# Searching crystals of space group P3m1 for a target mean nearest-neighbour distance

Search among 13 crystals of space group P3m1 for a mean nearest-neighbour distance of 1.90 Å within 0.03 Å, calculating one candidate at a time with r2SCAN+D3(BJ)-ATM in the unnamed code.

Each candidate with its known mean atomic mass:

```
candidate  mean atomic mass (u)
ReW3Se3S5                  94.6
Ga3Sb2As                   87.9
Ga4TeSeS2                  68.7
Al3B5N8                    15.4
Al3Sb2As                   66.6
Zn2SeS                     60.4
MgCdSeS                    61.9
LaAgSeO                    85.4
SiC                        20.0
B3Sb2As                    58.5
In3Sb2As                  110.5
WMoSeS3                    75.8
AlGaInP3                   50.7
```

Earlier results for crystals of space group P3m1 show that those with a higher mean atomic mass mostly have a larger mean nearest-neighbour distance. This guides the choice. Start with B3Sb2As. Its mean nearest-neighbour distance is 2.17 Å. The result is too high, so SiC follows, its mean atomic mass lower at 20.0 u. Result 1.88 Å. This is the crystal sought, found after two runs.